Which of 10 strontium-doped crystals comes to a substitution energy of 1.1 eV, within 0.2 eV? Calculations with MACE-MPA-0 in MACE 0.3.16, made one candidate at a time, answer this. Earlier calculations provide the following values of the change in volume per atom for the candidates.

| candidate | crystal structure | defect | change in volume (%) |
|---|---|---|---|
| Y3ScCu4 | Im-3m | Sr-doped, cell of 32 atoms | 2.17 |
| K3LiGe4 | Pnma | Sr-doped, cell of 32 atoms | -1.29 |
| BaAu5 | P6/mmm | Sr-doped, cell of 36 atoms | -0.68 |
| Ba3P | P6_3/mcm | Sr-doped, cell of 24 atoms | -1.65 |
| Ba2ScNbO6 | Fm-3m | Sr-doped, cell of 40 atoms | 4.30 |
| La5Pb3 | P6_3/mcm | Sr-doped, cell of 32 atoms | 0.61 |
| LaNbO4 | I4_1/a | Sr-doped, cell of 24 atoms | 1.69 |
| Sc3Al2N5 | C2/m | Sr-doped, cell of 30 atoms | 4.00 |
| CaCuO2 | P4/mmm | Sr-doped, cell of 32 atoms | 1.51 |
| ThCu2Si2 | I4/mmm | Sr-doped, cell of 25 atoms | 0.75 |

Earlier results for strontium-doped crystals show that those with a larger change in volume per atom mostly have a higher substitution energy, and I used this to guide the choice.

1. A first calculation for Sr-doped BaAu5 gave -0.1 eV.
2. This is too low, so I turned to a crystal with a larger change in volume per atom: Sr-doped ThCu2Si2, whose change in volume per atom is 0.75 %. It gave 1.1 eV.

With this result inside the tolerance, this crystal is the one sought, found after two runs.